The question is which pressure gives MoSi2 (I4/mmm) a maximum zone-centre phonon frequency without LO shift of 420 cm⁻¹, within 1 cm⁻¹. Runs at several settings with PET-OMAD-S in UPET answer it. For reference, the available settings are 0, 1.5, 3, 4.5 and 6 GPa, and no others.

Starting at 0 GPa, the calculation gives 411 cm⁻¹. Since the first run already used the outermost setting and fell short, only one side of the range is left to try. With 1.5 GPa, the value comes out at 416 cm⁻¹.

A linear estimate from the last two runs puts the target near 2.7 GPa. The closest setting that can be used is 3 GPa, and it gives 420 cm⁻¹. The result meets the target within the tolerance, which ends the search after three runs.